Goal: a band gap of 9.9 eV (tolerance 0.1 eV) for MgF2 (fluorite), by adjusting the pressure. Method: PBE0 in the unnamed code. The crystal structures were relaxed beforehand with PBEsol. In this setup, runs are possible only at 0, 4, 8 and 16 GPa.

I began with a run at 0 GPa, which gave 9.5 eV. I started at the end of the available range and got a value that was too low. That leaves only the settings on one side, and I continued with 4 GPa, which gave 9.7 eV. The linear estimate from the two latest runs is 8.0 GPa. Taking the nearest setting, 8 GPa, I obtained 9.9 eV. The result lies within the tolerance of the target, so no further runs are needed.